Target: a minimum direct gap of 1.044 eV, within 0.040 eV. Candidates: 9 crystals of two elements. Each is calculated in turn with optB88-vdW, using SIESTA 5.4.2. Before these calculations, each structure was relaxed with r2SCAN+D3(BJ). The table lists the known mean atomic mass of each candidate.

\begin{tabular}{lrr}
\hline
candidate & structure & mean atomic mass (u) \\
\hline
MoSe2 & R3m & 84.63 \\
S3Cl2 & P2\_1/c & 33.42 \\
Se3Cl2 & P2\_1/c & 61.56 \\
Bi2Se3 & Pnma & 130.97 \\
AlSe & C2/m & 52.98 \\
MoSe2 & P6\_3/mmc & 84.63 \\
Te3Cl2 & P2\_1/c & 90.74 \\
WS2 & P6\_3/mmc & 82.65 \\
RuO4 & C2/c & 33.01 \\
\hline
\end{tabular}

In earlier results for crystals of two elements, mean atomic masses and minimum direct gaps mostly move in opposite directions. A higher mean atomic mass thus suggests a smaller minimum direct gap.

Starting with MoSe2 (P6_3/mmc), the calculation gives 1.406 eV. Since the value is too high, the next candidate has a higher mean atomic mass: Te3Cl2, with 90.74 u. Result: 1.407 eV. Against the rule of thumb, the result for Te3Cl2 lies further from the target. Mean atomic mass alone does not decide the outcome, and the search goes on. Since the value is too high, the next candidate has a higher mean atomic mass: Bi2Se3, with 130.97 u. Result: 1.067 eV. With this result the target 1.044 eV is met, and this crystal is the answer.